The goal is a volume per atom of 19.571 Å³ for Zn6SeS5 (P3m1), within 0.050 Å³, by adjusting the biaxial strain in the (0001) plane. The runs below were done with PBEsol in VASP. Of all the settings one might want, only -3, -2, -1 and 0 % can actually be computed.

Starting at -1 %, the calculation gives 19.477 Å³. So far the result is too low, and because stretching a crystal usually gives it more volume, the search moves to 0 %. That run gives 19.745 Å³. The search ends without a match. Settings -1 % and 0 % are neighbours, and their results bracket 19.571 Å³, yet both fall outside the tolerance. Of the two, -1 % comes closest at 19.477 Å³. Interpolating linearly between them puts the target at roughly -0.6 %.